### How to tune the lattice parameter a of AlNi (CsCl type) through the pressure

We look for the pressure at which AlNi (CsCl type) has a lattice parameter a of 2.805 Å. A result within 0.002 Å of this counts as a match. All runs use EAM in LAMMPS. Before we look for an answer, keep in mind that calculations can only be run at a fixed set of settings, namely 0, 2.5, 5 and 7.5 GPa.

The first run, at 0 GPa, gives 2.832 Å. At this point the result is too high. Here a basic fact helps us: pressure usually shortens the lattice parameters. Following it, we choose 5 GPa for the next run and obtain 2.805 Å. This run, at 5 GPa, gives 2.805 Å and so meets the target. We are done after two runs.